# The Sommerfeld coefficient of crystals that contain niobium and the closest match to a target

A Sommerfeld coefficient of 2.05 mJ/(K²·mol of atoms), within 0.20 mJ/(K²·mol of atoms), is the target for a search among 9 crystals that contain niobium. The calculations use PBEsol+DMFT in w2dynamics, one candidate after another. Relaxation of the crystal structures was done first, with PBEsol. The calculations assume a paramagnet at 600 K.

The maximum instantaneous d-shell moment of each candidate is known from earlier calculations and is listed below.

```
candidate    structure  max. instantaneous moment of a d shell (μB)
NbAlN2            P3m1                                         1.64
Hf5NbC3           P31m                                         1.69
Nb3Co4Ag          R-3m                                         1.75
NbS          NiAs type                                         1.69
Ta3NbFe12        Im-3m                                         1.89
NbCo2      cubic Laves                                         1.75
Nb2S5             C2/m                                         1.65
HfNbN2        P6_3/mmc                                         1.58
Ta3Nb2N5         P-6m2                                         1.57
```

For crystals that contain niobium, earlier results link a larger maximum instantaneous d-shell moment to a larger Sommerfeld coefficient in most cases. The choice of the next candidate follows this trend.

1. Starting with NbAlN2, the result is 1.25 mJ/(K²·mol of atoms).
2. The value is too low. With a larger maximum instantaneous d-shell moment of 1.65 μB, Nb2S5 is next and gives 0.11 mJ/(K²·mol of atoms).
3. The result for Nb2S5 moved away from the target, against the rule of thumb, so the maximum instantaneous d-shell moment is not all that counts. Since the value lies below the target, Hf5NbC3 is chosen next for its larger maximum instantaneous d-shell moment of 1.69 μB. It yields 1.94 mJ/(K²·mol of atoms).

This crystal meets the target of 2.05 mJ/(K²·mol of atoms) within the tolerance and is the one that was looked for.